Here is how I looked for the share of Se replaced by S that brings the formation energy of SbSeI (Pnma) to -0.5548 eV/atom, within 0.0040 eV/atom. All runs used PBE+D3(BJ) in GPAW. For the setting itself, the options are limited to 0, 25, 50, 75 and 100 %.

The run at 25 % came first, with -0.5003 eV/atom. The value was above the target, so I added a run at 50 % to see the direction. That gave -0.5163 eV/atom. Right direction, not far enough. Going on to 75 % gave -0.5367 eV/atom. A linear estimate from the last two runs gives about 97 %. Running at 100 %, the nearest setting available, gave -0.5567 eV/atom. With that, the target of -0.5548 eV/atom is met within the tolerance, and the search is done.